### Finding the biaxial strain in the (001) plane that gives Ba2Tl2CuO6 (Cmce) the wanted density

At which biaxial strain in the (001) plane does the density of Ba2Tl2CuO6 (Cmce) reach 7.75 g/cm³, within 0.02 g/cm³? We answer this with calculations using PBE in Quantum ESPRESSO. We can only run the calculations at the following settings: -2.4, -1.6, -0.8 and 0 %. Values in between are not available.

We start at 0 % and get 7.64 g/cm³. The value so far is too low. Since stretching a crystal usually lowers its density, the next run uses −1.6 %, and it gives 7.78 g/cm³.

Since the results at −1.6 % and 0 % are on either side of the target, we pick −0.8 %, between the two. This gives 7.70 g/cm³. Between −1.6 % and −0.8 % there are no other settings to try, and the target of 7.75 g/cm³ falls between their results. Neither result is within the tolerance, though. The best we have is −1.6 %, at 7.78 g/cm³. A straight-line estimate puts the target at about −1.30 %.